The aim of this search is to find the strain along [11-20] under uniaxial stress at which the volume per atom of V2AlC (P6_3/mmc) reaches 12.010 Å³, within 0.008 Å³. The question is answered with SevenNet-l3i5 calculations in SevenNet. The calculations are possible at the settings -1.2, 0, +1.2 and +2.4 % and at no others.

As a starting point, a run at 0 % yields 12.060 Å³.

Stretching a crystal usually gives it more volume, as is known from physics. With the current value too high, this fixes the side on which the next setting lies, and -1.2 % was therefore run. Its result was 12.007 Å³. This is within the tolerance, and the search ends here after two runs.